Finding a crystal with a given band gap among crystals of space group C222

The question is which of 13 crystals of space group C222 has a band gap of 2.30 eV within 0.10 eV. To answer it, we calculate the band gap with WC in SIESTA 5.4.2, taking the candidates one by one.

Before starting, we list the mean nearest-neighbour distance of each candidate, which is known from earlier calculations.

| candidate | mean nearest-neighbour distance (Å) |
|---|---|
| HfTi3O8 | 1.940 |
| In8CdFe | 2.722 |
| HfSi2O6 | 1.663 |
| Zr2HfVS8 | 2.438 |
| TaNb3O8 | 1.992 |
| Nb3VO8 | 1.968 |
| Zr2HfTiO8 | 2.008 |
| LaScTa2O8 | 2.011 |
| Ti2SnO6 | 1.823 |
| Hg3Te2Se | 2.753 |
| Zr2HfGeS8 | 2.457 |
| Ti2GeO6 | 1.782 |
| In6AsP5 | 2.570 |

Since earlier results for crystals of space group C222 mostly pair a larger mean nearest-neighbour distance with a smaller band gap, we can use the mean nearest-neighbour distance to steer the search among these candidates.

The search opens with HfSi2O6, whose calculated band gap is 5.14 eV. This is too high, so a crystal with a larger mean nearest-neighbour distance is chosen next: Zr2HfGeS8, with a mean nearest-neighbour distance of 2.457 Å. It gives 0.23 eV. The straight line through the two most recent results reaches the target at a mean nearest-neighbour distance of about 2.122 Å. Choosing the nearest remaining crystal, LaScTa2O8 with 2.011 Å, we find 2.35 eV. With this result inside the tolerance, we have found the crystal we were looking for.